# Screening of nitrogen interstitials for a target defect formation energy

The question addressed is which of 12 nitrogen interstitials has a defect formation energy of 3.8 eV, within 0.2 eV. The defect formation energy is calculated one candidate at a time with MACE-MPA-0 in MACE 0.3.16.

Values of maximum shift of a host atom from earlier calculations are given below for each candidate.

| candidate | crystal structure | defect | max. shift of a host atom (Å) |
|---|---|---|---|
| Al2Ga3InN6 | Cm | N interstitial, cell of 25 atoms | 0.73 |
| YPt2 | cubic Laves | N interstitial, cell of 25 atoms | 0.46 |
| RuAs2 | Pnnm | N interstitial, cell of 25 atoms | 0.17 |
| Zn2Pt | antifluorite | N interstitial, cell of 25 atoms | 1.33 |
| TiTaAl6 | P4/mmm | N interstitial, cell of 33 atoms | 0.11 |
| CoSi | P2_13 | N interstitial, cell of 33 atoms | 0.34 |
| Fe | bcc | N interstitial, cell of 33 atoms | 0.31 |
| GaAlN2 | P3m1 | N interstitial, cell of 49 atoms | 0.74 |
| HfSi5N8 | I-4 | N interstitial, cell of 29 atoms | 0.90 |
| Sn3N4 | Fd-3m | N interstitial, cell of 29 atoms | 0.69 |
| HfTiN | Pmn2_1 | N interstitial, cell of 25 atoms | 0.11 |
| NiSi2 | fluorite | N interstitial, cell of 25 atoms | 0.45 |

Among nitrogen interstitials, a larger maximum shift of a host atom has mostly been found together with a higher defect formation energy in earlier results. The choice of the next candidate is guided by this.

A first calculation was made for the N interstitial in RuAs2, giving 2.1 eV. The value is too low. The search moves to a larger maximum shift of a host atom. For the N interstitial in YPt2, with 0.46 Å, the result is 1.0 eV. Contrary to the rule of thumb, the N interstitial in YPt2 gave a value further from the target, which shows that the maximum shift of a host atom does not decide the matter alone. The search was then continued. To bring the result up, a candidate with a larger maximum shift of a host atom is needed. The next calculation is for the N interstitial in GaAlN2, with a maximum shift of a host atom of 0.74 Å, and gives 3.7 eV. With this result, the crystal sought is identified, and the search is stopped.